**Search over strain along [1-100] under uniaxial stress for a chosen lattice thermal conductivity at 300 K in Al2O3 (R-3c)**

The question is which strain along [1-100] under uniaxial stress gives Al2O3 (R-3c) a lattice thermal conductivity at 300 K of 22 W/(m K), within 1 W/(m K). It is answered by calculations with PET-OMat-S, carried out in UPET 0.3.1. Calculations are available only at the following settings: -1.5, 0, +1.5 and +3 %.

The first run, at +1.5 %, gives 25 W/(m K). Too high so far. To find out which way to move, a second run is made at +3 %, and it yields 22 W/(m K). This is within the tolerance, and the search ends after two runs.